For Al5Sb4As (R3m), the question is which biaxial strain in the (0001) plane brings the in-plane stress to 1.167 GPa, within 0.200 GPa. Runs with PET-OMat-S in UPET settle it. For this question the available settings are -2, -1, +1 and +2 %, and the answer must be drawn from among them.

At −1 %, the starting point, the result is −1.177 GPa. The value so far is too low. Since more stretching needs more tensile stress, the next setting lies on the side that corrects this, and it is +2 %. It gives 2.108 GPa. The last two runs, joined by a straight line, point to roughly +1.1 %. At +1 %, the nearest available setting, the result is 1.089 GPa. The target of 1.167 GPa is thus met within the tolerance, and the search ends.